The aim was to find which of 13 crystals of space group Cc has a band gap of 0.89 eV to within 0.10 eV. Candidates were calculated one after another with VASP at the PBEsol level. For each candidate, the formation energy obtained in earlier calculations is summarized in the table below.

| candidate | formation energy (eV/atom) |
|---|---|
| LaYBe2O5 | -3.22 |
| SrCaInPd2 | -0.67 |
| BiSbS3 | -0.26 |
| AlGa3Sb4 | -0.12 |
| Na3BSe2S | -0.83 |
| AlInBSb3 | 0.18 |
| NbVO5 | -2.54 |
| RuWN2 | -0.04 |
| AlGaPbO4 | -2.13 |
| InCuTeS | -0.35 |
| Al3BP4 | -0.39 |
| Ag2SiTe3 | -0.02 |
| MgZn3Se4 | -0.79 |

Earlier results for crystals of space group Cc show that those with a higher formation energy mostly have a smaller band gap. This trend was used to guide the choice of candidates.

For Ag2SiTe3, the first candidate, the band gap was calculated as 0.23 eV.

The value being below the target, the next candidate was InCuTeS, which has a lower formation energy (-0.35 eV/atom). It gave 0.16 eV.

With InCuTeS, the result departed from the target despite the rule of thumb, so the formation energy is evidently not decisive on its own. The search was then continued. A crystal with a lower formation energy was required, since the result was too low. For Na3BSe2S, with -0.83 eV/atom, the calculation yielded 2.14 eV.

The result lay above the target. Accordingly, a candidate with a higher formation energy was selected, namely Al3BP4 (-0.39 eV/atom), which gave 0.95 eV.

This crystal matches the target of 0.89 eV within the tolerance and was accordingly taken as the result of the search.